Finding the pressure that gives Zn5SeS4 (R3m) a chosen lattice parameter a

We want to find the pressure at which Zn5SeS4 (R3m) has a lattice parameter a of 3.7936 Å, give or take 0.0090 Å. To find it, we run PET-OMat-S calculations in UPET 0.3.1. The available settings are limited to 0, 3, 6 and 12 GPa.

At 0 GPa, the first calculation yields 3.8899 Å. Our current value is too high, and pressure usually shortens the lattice parameters. The search therefore moves to 3 GPa, which gives 3.8363 Å.

Drawing a straight line through the last two results, we expect the target near 5.4 GPa. We take the closest available setting, 6 GPa, and get 3.7903 Å. This lies within the tolerance around the target of 3.7936 Å, and the search stops after three runs.